**Search for a target defect formation energy among gallium vacancies in crystals that contain arsenic**

Among 11 gallium vacancies in crystals that contain arsenic, the one with a defect formation energy of 1.797 eV, within 0.090 eV, is sought. Candidates are calculated one after another with PET-OMAD-S, using UPET 0.3.1.

For each candidate, the maximum shift of a host atom has been determined in earlier calculations:

```
candidate    crystal structure                                                     defect  max. shift of a host atom (Å)
Ga3As2P                  I-4m2        Ga vacancy (next to 2 As and 2 P), cell of 29 atoms                           0.41
GaAl3As4                    Cm                               Ga vacancy, cell of 31 atoms                           0.27
Ga3Bi2As                  Imm2       Ga vacancy (next to 2 As and 2 Bi), cell of 29 atoms                           0.47
Ga2SbAs                    R3m                Ga vacancy (next to 4 As), cell of 31 atoms                           0.40
GaIn2As3                 I-4m2                               Ga vacancy, cell of 29 atoms                           0.32
Ga3Sb2As                 I-4m2                Ga vacancy (next to 4 Sb), cell of 29 atoms                           0.45
AlGa4As5                    Cm                 Ga vacancy (site 4 of 4), cell of 29 atoms                           0.31
AlGaAsN                   P3m1                 Ga vacancy (4-fold site), cell of 31 atoms                           0.38
AlGa2Sb2As                Imm2       Ga vacancy (next to 2 As and 2 Sb), cell of 29 atoms                           0.52
Ga7SbAs2P4                  Cm  Ga vacancy (next to 1 As, 1 P and 2 Sb), cell of 27 atoms                           0.67
Ga2In2Sb3As                R3m       Ga vacancy (next to 1 As and 3 Sb), cell of 31 atoms                           0.44
```

Previous results for gallium vacancies in crystals that contain arsenic show maximum shift of a host atom and defect formation energy varying in opposite directions in most cases, those with a larger maximum shift of a host atom having a lower defect formation energy. This was used to direct the search.

The first calculation, for the Ga vacancy in GaIn2As3, yields a defect formation energy of 3.012 eV.

To lower the result, a candidate with a larger maximum shift of a host atom is selected: the Ga vacancy in Ga3Sb2As (0.45 Å), giving 1.782 eV.

This crystal is therefore the one sought.